This experiment determines, with PET-OMat-S in UPET 0.3.1, the strain along [001] under uniaxial stress at which BaPSe3 (P2_1/c) has a mean nearest-neighbour distance within 0.001 Å of 2.436 Å. The protocol allows calculations at -0.8, 0, +0.8 and +1.6 % and at no intermediate or further settings.

The first run is made at +0.8 % and gives 2.443 Å. The current result is too high. It is known that stretching a crystal usually moves its atoms apart, so the search moves to -0.8 %, where the value is 2.436 Å. The result agrees with the target of 2.436 Å to within the tolerance, so the search is complete after two runs.